The target is a lattice parameter a of 4.32 Å for Sb (R-3m), with a tolerance of 0.01 Å. Runs with PBE in SIESTA are made at different values of the pressure until it is met. No settings other than 0, 2, 4, 6 and 8 GPa can be run.

The initial run is made at 0 GPa and gives 4.40 Å. Because pressure usually shortens the lattice parameters, the search can respond to a value that is too high in a definite way. It continues with 2 GPa. That run gives 4.36 Å. A linear estimate based on the two most recent runs gives about 4.0 GPa. The nearest setting available is 4 GPa, and the result there is 4.32 Å. This lies within the tolerance of the target, and the search ends.